For CsPbF3 (cubic perovskite), we seek the biaxial strain in the (001) plane that yields a mean nearest-neighbour distance of 2.638 Å to within 0.002 Å, by means of PBE calculations in VASP 6.6.1. No settings other than -1.5, -0.75, 0, +0.75 and +1.5 % were included in the calculations.

An initial run at 0 % yields 2.653 Å. The present value is too high. Because stretching a crystal usually moves its atoms apart, the appropriate next setting is −1.5 %, and this yields 2.624 Å. A linear estimate based on the last two runs places the target near −0.78 %. The closest setting available is −0.75 %, which yields 2.639 Å. Agreement with 2.638 Å is thus achieved within the tolerance, concluding the search after three runs.